Crystals of space group C222 screened for a wanted minimum direct gap

We searched 10 crystals of space group C222 for one with a minimum direct gap of 4.92 eV, within 0.20 eV. Each candidate was calculated in turn with r2SCAN in VASP. We took the structures from earlier relaxations with PBEsol.

The table gives the mean atomic mass, known beforehand for all candidates.

```
candidate,mean atomic mass (u)
In6AsP5,77
ZrHfGe2O8,45
ZrGe2O6,37
TiSi2O6,22
HfSi2O6,37
Ti2SiO6,24
Ga6AsP5,54
Ti2GeO6,29
Si2CO6,18
Ge2SnO6,40
```

Among crystals of space group C222, a higher mean atomic mass mostly goes with a smaller minimum direct gap, according to earlier results. This trend guided the search.

For In6AsP5, the first candidate, the minimum direct gap is 0.95 eV. To raise the result, we chose ZrGe2O6, whose mean atomic mass is lower (37 u). This gives 4.90 eV. It is therefore the crystal we were looking for. The search took two runs.